Among 8 crystals of two elements, one with a minimum direct gap of 2.72 eV (within 0.30 eV) is sought. Candidates are calculated one after the other with AK13 in VASP. The crystal structures had been relaxed beforehand with HSE06+D3, a different method from the one used here.

The known values of mean atomic mass for all candidates are given in the following table.

| candidate | mean atomic mass (u) |
|---|---|
| CS2 (rutile) | 25.38 |
| InSe (R3m) | 96.90 |
| WS2 (P6_3/mmc) | 82.65 |
| Te2C (P4_2/mnm) | 89.07 |
| CO2 (rutile) | 14.67 |
| SiS2 (CdI2 type) | 30.74 |
| MoSe2 (R3m) | 84.63 |
| CO2 (Pnma) | 14.67 |

For crystals of two elements, earlier results show that a higher mean atomic mass mostly goes with a smaller minimum direct gap. This was used to guide the choice.

1. Starting with InSe, a value of 1.64 eV is found.
2. The value is too low. A candidate with a lower mean atomic mass, MoSe2 at 84.63 u, was calculated next and yields 1.55 eV.
3. With MoSe2, the value moved away from the target, which the rule of thumb did not predict. Mean atomic mass therefore does not account for everything, and more candidates are tried. To bring the result up, WS2 was tried, having a lower mean atomic mass of 82.65 u. It gives 1.94 eV.
4. This is too low, so a crystal with a lower mean atomic mass is taken next: SiS2, with a mean atomic mass of 30.74 u. It gives 2.92 eV.

The result lies within tolerance, so this is the crystal being searched for.